### Selecting from crystals of space group R3m by their minimum direct gaps

Which of 12 crystals of space group R3m has a minimum direct gap of 1.118 eV, within 0.070 eV? To find out, the minimum direct gap is calculated with HSE06 in VASP for one candidate at a time. The structures used here are those obtained from a preceding relaxation with PBEsol.

For every candidate the mean atomic mass is known in advance. The values are given below.

```
candidate    mean atomic mass (u)
InCuAsCl                    72.18
Mg4HgTe5                    93.58
Al5SbAs4                    55.64
Cd2TeSe                    107.85
Zn3Cd2Se2S3                 67.51
Mg5SeS4                     32.87
BaSr2TiCrO8                 41.57
BeCd4Te5                   109.67
Cu3TeS3Cl                   56.23
TiSi2N4                     22.87
AlInAs2                     72.91
GaCuTeS                     73.23
```

Within crystals of space group R3m, earlier results show the minimum direct gap mostly falling as the mean atomic mass rises, so that a higher mean atomic mass points to a smaller minimum direct gap. This guides the selection.

1. Calculated first, Mg4HgTe5 has a minimum direct gap of 1.524 eV.
2. The result lies above the target. The next candidate therefore has a higher mean atomic mass, namely Cd2TeSe at 107.85 u, and gives 1.100 eV.

With this result inside the tolerance, the search among the crystals stops here.